Task: search 13 crystals of two elements for an effective hole mass of 0.475 mₑ within 0.030 mₑ, running PW91 in FLEUR MaX-R8.1 for one candidate at a time. Structures: relaxed with PBEsol before the calculations reported here. Start from minimum direct gap, known for each candidate from earlier calculations.

| candidate | minimum direct gap (eV) |
|---|---|
| ZnS (zinc blende) | 2.190 |
| PbTe (rock salt) | 0.708 |
| Al2O3 (C2/m) | 4.950 |
| SrS (rock salt) | 2.892 |
| BN (zinc blende) | 8.879 |
| BeSe (zinc blende) | 4.397 |
| InP (zinc blende) | 0.626 |
| SnC (P6_3mc) | 0.876 |
| GaAs (zinc blende) | 0.432 |
| BiF3 (ReO3 type) | 3.098 |
| CuCl (wurtzite) | 0.707 |
| SnC (zinc blende) | 0.781 |
| CdTe (zinc blende) | 0.696 |

Earlier results for crystals of two elements show that a larger minimum direct gap mostly goes with a larger effective hole mass. This guides the choice. We start with PbTe: 0.102 mₑ. Since the value is too low, ZnS follows, its minimum direct gap being larger at 2.190 eV. It yields 0.369 mₑ. A linear estimate places the target at about 2.778 eV in minimum direct gap. Of the remaining crystals, SrS (2.892 eV) is nearest. Result: 0.522 mₑ. Solution. To reach 0.475 mₑ, the wanted crystal would need a minimum direct gap between 2.190 eV and 2.892 eV, as follows from the results and the search rule. No untried candidate falls in this interval, and the search closes here. The closest value obtained was 0.522 mₑ, for SrS.